In this example we ask which of 12 crystals that contain silicon has a density of 8.6 g/cm³, within 0.3 g/cm³. The density is calculated for one candidate at a time, using PBEsol in CP2K. Before we begin, we collect the known values of mean atomic mass for all candidates in a table.

```
candidate             mean atomic mass (u)
Ca2Si (antifluorite)                  36.1
Ti2VWSi8 (C222)                       46.3
AlSi2S6 (C222)                        30.6
SiPb3 (P3m1)                         162.4
HfSi4Ge4C (R3m)                       59.3
Si9C (I-4)                            26.5
Si5Ge6Sn (P-4m2)                      57.9
CoNiSiS4 (Cm)                         39.1
ZrHfMo2Si2 (Pmc2_1)                   86.3
Hf2Si3Ge (C2)                         85.6
SiGeSn2O8 (C2/m)                      38.8
Si3GeO8 (P3)                          23.7
```

Among crystals that contain silicon, a higher mean atomic mass has mostly gone together with a higher density in earlier results. This helps us decide which candidate to try next.

For the first run we choose Si3GeO8, and obtain 2.5 g/cm³. The result falls short of the target. Following the rule of thumb, we move to a higher mean atomic mass and calculate ZrHfMo2Si2, whose mean atomic mass is 86.3 u. The result is 8.7 g/cm³. This crystal therefore meets the target of 8.6 g/cm³, and the search is complete. It took two runs.